Sought: the pressure at which KBe2BO3F2 (R32) has a mean nearest-neighbour distance of 1.5612 Å, within 0.0020 Å. Calculated with PBEsol in VASP 6.6.1. Calculations can be run at 0, 5, 10, 15 and 20 GPa only.

First run at 0 GPa: 1.5979 Å. The value so far is too high. Since pressure usually brings the atoms closer together, the next run uses 5 GPa, which gives 1.5685 Å.

Not far enough yet. A run further on, at 15 GPa, yields 1.5565 Å. A straight line through the last two runs reaches the target at about 11.1 GPa. The nearest available setting, 10 GPa, gives 1.5608 Å. That is close enough to the target, so the search stops here.